The search is for one of 11 films with (111) faces with a work function of 3.44 eV, give or take 0.04 eV. Each candidate is calculated in turn with PBEsol in the unnamed code. From previous calculations, the candidates have these values of mean nearest-neighbour distance:

```
candidate      crystal structure                     film  mean nearest-neighbour distance (Å)
TiGa3(111)            Cu3Au type                    4.5 Å                                 2.67
Fe3Pt(111)            Cu3Au type                   10.6 Å                                 2.58
TiCo3(111)            Cu3Au type                    8.2 Å                                 2.45
AuSn2(111)              fluorite                   15.4 Å                                 2.87
Ti3Au(111)            Cu3Au type                    7.0 Å                                 2.81
Th3Na(111)            Cu3Au type                   11.4 Å                                 3.37
Ag(111)                      fcc                    7.0 Å                                 2.85
ScAl3(111)            Cu3Au type                   14.1 Å                                 2.85
Al2Ag3(111)                    –  12 Å, Al at the surface                                 2.81
Ni2CuSi3(111)                  –  12 Å, Cu at the surface                                 2.25
Ni3Cu(111)            Cu3Au type                    6.0 Å                                 2.44
```

The choice is guided by a pattern seen earlier in films with (111) faces. Those whose mean nearest-neighbour distance is larger mostly have a smaller work function.

Our first calculation, for Ni3Cu(111), gives 5.19 eV.

The result is above the target, so we turn to a crystal with a larger mean nearest-neighbour distance, namely AuSn2(111) (2.87 Å), which gives 4.12 eV.

That is too high, so the next pick has a larger mean nearest-neighbour distance: Th3Na(111), at 3.37 Å. It gives 3.46 eV.

This crystal fits the target of 3.44 eV, and the search ends here.